## Point defects in crystals that contain tungsten screened by substitution energy

Task: among 11 point defects in crystals that contain tungsten, find one whose substitution energy is 2.4 eV, within 0.2 eV. The substitution energy comes from PBEsol calculations in the unnamed plane-wave code, done one at a time. Previous calculations provide the change in volume per atom for all candidates:

| candidate | crystal structure | defect | change in volume (%) |
|---|---|---|---|
| Rh3W | P6_3/mmc | Mo-doped, cell of 24 atoms | -0.080 |
| Hf4WC5 | R-3m | Ta-doped, cell of 30 atoms | -0.595 |
| NbWSi2C4 | P3m1 | N-doped, cell of 32 atoms | -0.576 |
| MgWO4 | P2/c | Ag-doped, cell of 24 atoms | 3.048 |
| Ta2NbAl12W | Pmmm | Cd-doped, cell of 32 atoms | 0.973 |
| VW3Si6Ge2 | C2/m | As-doped, cell of 36 atoms | 0.481 |
| WMoSi4C6 | P3m1 | Al-doped, cell of 48 atoms | 0.698 |
| TiW2CN2 | P-6m2 | Mo-doped, cell of 24 atoms | -0.121 |
| WMoO6 | P4mm | Nb-doped, cell of 32 atoms | 1.236 |
| WB3 | R-3m | Al-doped, cell of 32 atoms | 3.482 |
| Pt2WMo | Pmm2 | Pb-doped, cell of 32 atoms | 1.554 |

Previous results for point defects in crystals that contain tungsten suggest a link: a larger change in volume per atom mostly comes with a higher substitution energy. The choice of candidates follows this.

1. For a start, N-doped NbWSi2C4 is taken. Its substitution energy is -1.8 eV.
2. The result is below the target. A crystal with a larger change in volume per atom is next, Pb-doped Pt2WMo at 1.554 %, and it gives 2.4 eV.

That matches the target of 2.4 eV, so this is the crystal sought. The search stops here.